At which share of S replaced by Se does the lattice parameter b of WMoTe2S2 (single layer) come to 5.901 Å, within 0.007 Å? We answer this with PET-OMat-S calculations in UPET. Runs are available at 0, 25, 50, 75 and 100 % and at no other setting.

At 0 %, the first calculation yields 5.818 Å. Because the first run sits at an extreme setting and falls short of the target, every remaining candidate lies on one side of it. The next run uses 25 % and yields 5.851 Å.

Since the last step goes the right way but stops short, we move on to 75 % and get 5.919 Å. With the target between the values at 25 % and 75 %, we try 50 %, between the two, and get 5.886 Å. No available setting meets the tolerance. The neighbouring settings 50 % and 75 % bracket the target of 5.901 Å, yet both miss it. Of the two, 50 % comes closest at 5.886 Å. Linear interpolation places the target at about 61 %.